The search covers 11 crystals that contain cobalt and seeks a formation energy of -0.45 eV/atom, within 0.02 eV/atom. Each step is one PBEsol calculation in Quantum ESPRESSO 7.5.

Known mean nearest-neighbour distances of the candidates, from earlier calculations:

| candidate | structure | mean nearest-neighbour distance (Å) |
|---|---|---|
| Sc3CoC4 | Immm | 1.860 |
| Fe2Co2Ni | R3m | 2.449 |
| MnCo4Ni3 | P-4m2 | 2.434 |
| FeCo2PtB4 | Pm | 1.966 |
| Sc2V2CoCu | P4/mmm | 2.638 |
| CoNi2Si | Heusler | 2.389 |
| Co2NiPt | Pmmm | 2.429 |
| TaNbCo6 | P4/mmm | 2.533 |
| NbCo6Si6 | P6/mmm | 2.342 |
| Co2NiPt | C2/m | 2.483 |
| CoNi2Pd3 | Amm2 | 2.542 |

Guide: among crystals that contain cobalt, earlier results link a larger mean nearest-neighbour distance with a higher formation energy in most cases.

1. Starting with MnCo4Ni3, the calculation gives 0.00 eV/atom.
2. The result is above the target. A smaller mean nearest-neighbour distance is needed, so FeCo2PtB4 (1.966 Å) comes next and gives -0.31 eV/atom.
3. Too high, so next a crystal with a smaller mean nearest-neighbour distance: Sc3CoC4, at 1.860 Å. It gives -0.54 eV/atom.

All three runs are done, and none gives the wanted crystal. By the search rule and the results, its mean nearest-neighbour distance should be between 1.860 Å and 1.966 Å, but no untried candidate falls there. The closest result was -0.54 eV/atom, for Sc3CoC4.